Which share of Al replaced by In gives NbAl3 (I4/mmm) the lattice parameter a we want?

The task is to find the share of Al replaced by In at which NbAl3 (I4/mmm) has a lattice parameter a of 3.8291 Å, within 0.0010 Å, using HISS calculations in the unnamed plane-wave code. Not every setting is open to calculation. Runs can be carried out at 0, 2.08, 3.7 and 6.67 % only.

The search opens at 2.08 %, with a result of 3.8249 Å. With the value too low and no direction yet known, the next calculation goes to 0 %. It returns 3.8181 Å. A straight line through the last two runs reaches the target at about 3.4 %. The nearest available setting is 3.7 %, which gives 3.8297 Å. With that, the target of 3.8291 Å is met within the tolerance after three runs.